# Mo2Se3S (P-3m1): finding the right biaxial strain in the (0001) plane for a target volume per atom

Take Mo2Se3S (P-3m1). Which biaxial strain in the (0001) plane gives it a volume per atom of 18.664 Å³, to within 0.050 Å³? We'll find out by running PBE+D3(BJ) in VASP. Runs are possible at -1.5, -0.75, 0, +0.75 and +1.5 %. That's the full list.

Let's begin at 0 %. We get 19.100 Å³. So far the value is too high. We know that stretching a crystal usually gives it more volume. So the next setting is -1.5 %. It gives 18.642 Å³. That is inside the tolerance. We end the search after two runs. Interpolated between the runs, the setting for exactly 18.664 Å³ is about -1.428 %.